Using LDA in GPAW, we went through 15 crystals that contain tantalum one candidate at a time, looking for one with a density of states near the Fermi level of 0.477 states/eV per atom, within 0.020 states/eV per atom. We used structures that had previously been relaxed with rev-vdW-DF2. For guidance we list the known mean atomic mass of each candidate:

```
candidate   structure  mean atomic mass (u)
TaSnTe2S2       P-6m2                   103
TaMoTe3S         P3m1                   115
TaMoSe2S2       P-6m2                    83
TaMoSe4            Pm                    99
TaMoTe2Se2       P3m1                   115
TaSnTe4         P-6m2                   135
TaMoSnSe6        P3m1                    97
TaSnTe3Se        P3m1                   127
TaC               R3m                    96
TaWSe4          P-6m2                   113
TaMoSe4         P-6m2                    99
HfTaSe4          P2/m                   113
TaGeSnC          P3m1                    96
TaReTe4         P-6m2                   146
TaCrTe4          P2/m                   124
```

We are guided by earlier results for crystals that contain tantalum, in which a higher mean atomic mass mostly came with a higher density of states near the Fermi level. For TaGeSnC, the first candidate, we obtain 0.513 states/eV per atom. To bring the result down, we pick a crystal with a lower mean atomic mass, namely TaMoSe2S2 (83 u), and obtain 0.490 states/eV per atom. This is close enough to 0.477 states/eV per atom to satisfy the tolerance, and we take this crystal as the result.